## Searching crystals that contain lithium for a given minimum direct gap

Among 12 crystals that contain lithium, we look for one with a minimum direct gap of 3.88 eV, to within 0.10 eV. Each candidate is calculated in turn, with r2SCAN in GPAW. The crystal structures had been relaxed beforehand, using PBE. We start from the known mean atomic mass of each candidate:

| candidate | structure | mean atomic mass (u) |
|---|---|---|
| LiTaO3 | R-3 | 47 |
| Li4ZnCd3As4 | P-43m | 61 |
| Li2H2SO | Pm | 11 |
| Ba2NaLiAs2 | P-62m | 76 |
| LiAlSi2N4 | I-4 | 18 |
| NaLiIr2O4 | P2/m | 60 |
| Li2TaPO6 | P4/m | 32 |
| Li2TaAsO6 | P4/m | 37 |
| Li3Sb | P6_3/mmc | 36 |
| LiCuIBr | R3m | 69 |
| LiBiSe2 | R-3m | 93 |
| Li2Zn2AsP | R3m | 42 |

We can use a trend from earlier results. For crystals that contain lithium, the minimum direct gap is mostly smaller where the mean atomic mass is higher.

We begin with Li3Sb, which gives 2.39 eV. Since the result is below the target, we pick Li2H2SO, with a lower mean atomic mass of 11 u. Result: 3.95 eV. Close enough to 3.88 eV. This crystal is the one we were after.